**On finding a specified ionisation energy among films that contain antimony**

The question is which of 13 films that contain antimony has an ionisation energy of 4.350 eV, within 0.030 eV. The ionisation energy is calculated for one candidate at a time with PBEsol in GPAW.

For each candidate, the table below gives the band gap obtained in previous calculations.

| candidate | crystal structure | film | band gap (eV) |
|---|---|---|---|
| GaIn2SbAs2(11-20) | P3m1 | 4.3 Å | 1.3 |
| NaSbTe2(11-20) | R-3m | 6.5 Å | 0.2 |
| Ga3Sb2As(11-20) | P3m1 | 4.2 Å | 1.1 |
| AlGa3Sb4(11-20) | P3m1 | 10.8 Å | 0.9 |
| Al4GaSb5(100) | Imm2 | 4.4 Å | 1.3 |
| AlSb(10-10) | wurtzite | 11.3 Å | 1.0 |
| AlGaSbAs(11-20) | R3m | 4.2 Å | 1.5 |
| IrSbTe(100) | Pca2_1 | 12.8 Å | 0.2 |
| Y2CoAgSb2(11-20) | R3m | 4.6 Å | 0.2 |
| Ga3SbAs2(100) | Imm2 | 8.2 Å | 0.8 |
| Al2Ga3Sb3As2(010) | Cm | 8.4 Å | 0.8 |
| Cd2SbAs(010) | – | 8 Å, Sb at the surface | 0.5 |
| CaGaAgSb2(11-20) | P3m1 | 4.5 Å | 1.1 |

Earlier results for films that contain antimony show that those with a larger band gap mostly have a higher ionisation energy. This guides the choice of the next candidate.

Ga3Sb2As(11-20) is calculated first and gives 4.990 eV.

Being above the target, the result points to a crystal with a smaller band gap. For Cd2SbAs(010), with 0.5 eV, the calculation gives 4.417 eV.

The result exceeds the target. The next candidate is therefore NaSbTe2(11-20), whose band gap is smaller at 0.2 eV. Its result is 4.369 eV.

This crystal is therefore the one sought, and the search ends.